The task: find, among 10 crystals that contain selenium, one with a minimum direct gap of 1.20 eV, to within 0.10 eV. Each candidate is calculated separately with r2SCAN in VASP.

For every candidate, we already know the mean atomic mass:

| candidate | structure | mean atomic mass (u) |
|---|---|---|
| Cd5Te4Se | I-4 | 115.14 |
| BeSe | wurtzite | 43.99 |
| Y4Sb2Se3 | P-43m | 92.90 |
| CaSe | P6_3/mmc | 59.52 |
| GeSnSeS | R3m | 75.59 |
| Cd4TeSe2S | Pm | 95.91 |
| Y2SeO2 | P-3m1 | 57.76 |
| InAgSe2 | I4/mcm | 95.16 |
| Cd6Te2Se3S | P3m1 | 99.89 |
| Mg4TeSe3 | P-43m | 57.72 |

Earlier results for crystals that contain selenium give a useful rule. A higher mean atomic mass mostly comes with a smaller minimum direct gap. So the mean atomic mass guides the choice.

We start with InAgSe2. The result is 0.31 eV. Too low. We move to a lower mean atomic mass and pick GeSnSeS, whose mean atomic mass is 75.59 u. This gives 0.43 eV. Below the target. Next candidate: CaSe (P6_3/mmc), with a lower mean atomic mass of 59.52 u. Result: 3.01 eV. The search ends here without a match. The results so far and the search rule place the wanted mean atomic mass between 59.52 u and 75.59 u. No untried candidate falls in that range. The closest result is that of GeSnSeS, at 0.43 eV.